The question is which of 11 crystals of two elements has a maximum atomic spin moment of 0.91 μB, to within 0.08 μB. The maximum atomic spin moment is calculated for one candidate at a time with PBE in SIESTA. The density of states near the Fermi level of each candidate is known from earlier calculations:

```
candidate            DOS within 0.2 eV of the Fermi level (states/eV per atom)
TiIn (WC type)                                                           1.350
MnCu (R-3m)                                                              1.028
AlCo3 (P-6m2)                                                            0.778
MnB (Pnma)                                                               0.429
MnS (rock salt)                                                          0.450
Ti3Ag5 (P4/mmm)                                                          0.741
Co3Cu (R-3m)                                                             0.996
Ni2Rh3 (C2/m)                                                            1.723
Co2Mo (cubic Laves)                                                      1.548
Co2Pd (P-3m1)                                                            0.872
FeNi (C2/m)                                                              0.938
```

The choice is steered by earlier results for crystals of two elements, in which density of states near the Fermi level and maximum atomic spin moment mostly move in opposite directions, a higher density of states near the Fermi level going with a smaller maximum atomic spin moment. A first run on FeNi returns a maximum atomic spin moment of 2.68 μB. As the result is above the target, the next candidate should have a higher density of states near the Fermi level. Co2Mo, at 1.548 states/eV per atom, comes out at 0.88 μB. This crystal is the one sought, and the search ends.